## The share of O replaced by N that gives HfGeO4 (Cmmm) a chosen lattice parameter b

At which share of O replaced by N does the lattice parameter b of HfGeO4 (Cmmm) reach 6.6991 Å? A deviation of 0.0005 Å is allowed. The runs use PET-OMat-S in UPET. The settings at which a calculation may be performed are restricted to 0, 3.12, 6.25 and 12.5 %.

The search begins at 12.5 %. There the value is 6.6886 Å.

An end setting was tried first, and the value was too low. The remaining settings all lie on one side of it. Next comes 6.25 %, which gives 6.6940 Å.

A straight line through the last two runs reaches the target at about 0.3 %. The nearest available setting is 0 %. It gives 6.6992 Å.

The target is met within the tolerance. That ends the search after three runs.